This section determines the pressure at which the volume per atom of Mg3H4Se5 (P-3m1) reaches 16.5 Å³, within 0.1 Å³, using LDA calculations in VASP. Runs can be carried out at 0, 2, 4 and 6 GPa, and at no other setting.

At 0 GPa, the initial run gives 17.4 Å³.

The value obtained so far is too high. Since pressure lowers the volume per atom, the next run uses 2 GPa, which gives 16.5 Å³. This is within the tolerance, and the search ends after two runs.